Which of 13 crystals that contain nitrogen has a mean nearest-neighbour distance of 2.09 Å, to within 0.02 Å? To answer this, the mean nearest-neighbour distance is calculated for one candidate at a time, with PBE in VASP.

The mean atomic mass of each candidate is known already. The values are these:

```
candidate,mean atomic mass (u)
Mo2N (I4_1/amd),68.64
TaMo7N8 (P3m1),60.29
Mg4Hf2SiSnN8 (P1),44.57
Ge2N2O (Imm2),37.85
TiMoN (R3m),52.61
InP2N3 (Cm),36.46
Nb2CrWN2 (P4mm),74.94
Hf2TiMoN4 (R3m),69.60
TaNbCN (C2),74.97
HfW2CN2 (I4/mmm),97.70
Sc2TaNbN4O2 (Amm2),45.18
Lu2ZrS2N2 (P-6m2),76.19
AlGa3In4PN7 (Pm),51.53
```

Since earlier results for crystals that contain nitrogen show the mean nearest-neighbour distance mostly to be larger when the mean atomic mass is higher, the candidates are chosen with this in mind. First, InP2N3 is calculated, giving 1.76 Å. The result is below the target. We therefore move to a higher mean atomic mass and take Mo2N (68.64 u), which gives 2.10 Å. This crystal meets the requirement, and the search is complete.